### Identifying one of the crystals that contain tungsten with a specified minimum direct gap

This entry records a search among 11 crystals that contain tungsten for one with a minimum direct gap of 1.68 eV, to within 0.03 eV. Candidates are calculated one after another using SCAN in VASP 6.6.1. All calculations start from geometries relaxed with rev-vdW-DF2.

As a guide, the mean atomic mass of each candidate is tabulated below.

```
candidate,structure,mean atomic mass (u)
WO2,R3m,71.95
WSe2,P6_3/mmc,113.93
WSe2,R3m,113.93
WMoTe4,Cm,131.70
W3MoS8,Imm2,75.33
WTe2,P6_3/mmc,146.35
W3MoTe8,Imm2,139.02
WMo3Se4S4,Pm,76.32
WS2,R3m,82.65
CrWO6,Amm2,41.48
WTe2,R3m,146.35
```

In earlier work on crystals that contain tungsten, crystals with a higher mean atomic mass have mostly shown a smaller minimum direct gap. The next candidate is chosen with this in mind.

For WMoTe4, the first candidate, the calculation gave 1.06 eV. As the value is too low, the search moved to a lower mean atomic mass, choosing W3MoS8 (75.33 u). The calculation gave 1.64 eV. Drawing a straight line through the previous two results pointed to a mean atomic mass of about 71.44 u. Among those left, WO2 (71.95 u) was closest. Its result was 1.65 eV. This identifies the crystal in question, and no further candidates were examined.